Target: an effective electron mass of 1.078 mₑ for ZrHf3O8 (P-4m2), within 0.008 mₑ. The setting to vary is the biaxial strain in the (001) plane. All runs use vdW-DF-C09 in SIESTA. The crystal structures were relaxed beforehand with r2SCAN. Settings are fixed in advance. They are -3, -2, -1 and 0 %, and runs are possible at these only.

A first calculation at 0 % gives 0.969 mₑ.

The first run used the setting at one end of the range. Its value was too low. Only settings on one side remain. The next run uses -2 %. It gives 1.082 mₑ. This lies within the tolerance. The search took two runs.